Searching crystals that contain nitrogen for a target density of states near the Fermi level

Target: a density of states near the Fermi level of 0.077 states/eV per atom ± 0.010 states/eV per atom, sought among 9 crystals that contain nitrogen. Each candidate is a separate PBEsol calculation in VASP. The table below lists the volume per atom of each candidate, taken from earlier calculations.

```
candidate            volume per atom (Å³)
Nb4CN3 (Pm-3m)                      10.62
Mn3BN3 (P4/mmm)                      8.40
Nb2CrWN4 (Amm2)                      9.91
Zr2Ti2CN3 (R-3m)                    10.74
GaCN2 (P6_3/mmc)                    10.75
AlGa4As3N2 (R3m)                    17.65
La2MnN2Cl2 (I4/mmm)                 17.31
NbMoN2 (Pmma)                       10.19
ZrHf3N4 (C2/m)                      11.44
```

Earlier work on crystals that contain nitrogen suggests that their volumes per atom and densities of states near the Fermi level mostly move in opposite directions, a larger volume per atom going with a lower density of states near the Fermi level. That guided the selection here. First candidate: NbMoN2, 0.437 states/eV per atom. To bring the value down, a candidate with a larger volume per atom is needed. La2MnN2Cl2, whose volume per atom is 17.31 Å³, gives 0.336 states/eV per atom. With the result too high, the next choice is AlGa4As3N2, which has a larger volume per atom (17.65 Å³). The calculation gives 0.076 states/eV per atom. This crystal is therefore the one sought, and the search ends here.